We want to find, among 13 films with (11-20) faces, one with a surface energy of 1.04 J/m² give or take 0.10 J/m². Each candidate is calculated in turn using MACE 0.3.16 with MACE-MPA-0. Each candidate's mean nearest-neighbour distance is known from previous calculations and is listed below.

| candidate | crystal structure | film | mean nearest-neighbour distance (Å) |
|---|---|---|---|
| Na2TaNbO6(11-20) | R-3 | 8.2 Å | 2.010 |
| MgGeO3(11-20) | R-3 | 7.4 Å | 1.897 |
| Ti2NiPtGe2(11-20) | R3m | 6.1 Å | 2.429 |
| TiNbC2(11-20) | R-3m | 9.3 Å | 2.119 |
| MgAu2Sn2Pb(11-20) | R3m | 4.6 Å | 2.760 |
| In2SbAs(11-20) | P3m1 | 6.8 Å | 2.688 |
| BeGeAs2(11-20) | R3m | 5.7 Å | 2.304 |
| WSiN2(11-20) | P3m1 | 4.3 Å | 1.808 |
| Zr3NbC2N2(11-20) | R-3m | 4.8 Å | 2.219 |
| CeTiS2(11-20) | R-3m | 5.6 Å | 2.505 |
| ZrNbC2(11-20) | R-3m | 4.8 Å | 2.208 |
| Li2TaSbO6(11-20) | R-3 | 10.4 Å | 1.951 |
| Cd2AsCl(11-20) | P3m1 | 4.5 Å | 2.580 |

Among films with (11-20) faces, a larger mean nearest-neighbour distance has mostly gone with a lower surface energy in earlier results, and the search uses this to choose candidates.

1. We start with MgGeO3(11-20), which gives 1.26 J/m².
2. Above target. Going to a larger mean nearest-neighbour distance, we calculate Li2TaSbO6(11-20) (1.951 Å) and get 1.11 J/m².

That matches 1.04 J/m² within the tolerance, so this crystal is the one, found after two runs.